We seek the biaxial strain in the (111) plane at which the volume per atom of OsSi (P2_13) reaches 13.05 Å³ within 0.05 Å³, using calculations with MACE-MPA-0 in MACE. Runs exist for -2, -1, 0, +1 and +2 % and for no other setting.

The calculation at 0 % comes first and gives 13.45 Å³. -1 % is chosen next because the value is too high and stretching a crystal usually gives it more volume. It gives 13.23 Å³. From a straight line through the last two results, the target lies at about -1.8 %. We run at -2 %, the nearest setting available, and obtain 13.05 Å³. This lies within tolerance, so the search stops after three runs.